Data on WO3 (ReO3 type): biaxial strain in the (111) plane and the resulting minimum direct gap

The aim is to find the biaxial strain in the (111) plane at which the minimum direct gap of WO3 (ReO3 type) reaches 1.680 eV, to within 0.020 eV. The minimum direct gap is calculated with PBEsol in CP2K. Calculations are available only at the following settings: 0, +1.2, +2.4 and +3.6 %.

The first run, at 0 %, gives 1.768 eV.

The search proceeds to +2.4 % and obtains 1.546 eV. This follows from the first run, made at the edge of the range, having returned too high a value, which left only one side to explore.

The last two runs, joined by a straight line, point to about +1.0 %. The nearest setting that can be used is +1.2 %, giving 1.677 eV.

This value is acceptable, being within the tolerance, and the search concludes with three runs in all.